I look for the biaxial strain in the (0001) plane that gives K4HgCS (R3m) a mean nearest-neighbour distance of 2.689 Å, within 0.001 Å. Method: PBEsol, run in GPAW 26.7.0. The available settings are -2, -1, 0, +1 and +2 %, and nothing in between.

I start at 0 %. It gives 2.693 Å.

So far the result is too high. I know that stretching a crystal usually moves its atoms apart. That points to -2 %, and there I got 2.680 Å.

A straight line through the last two runs reaches the target at about -0.6 %. The nearest setting available is -1 %, which gives 2.689 Å.

This is close enough to 2.689 Å. The search ends after three runs.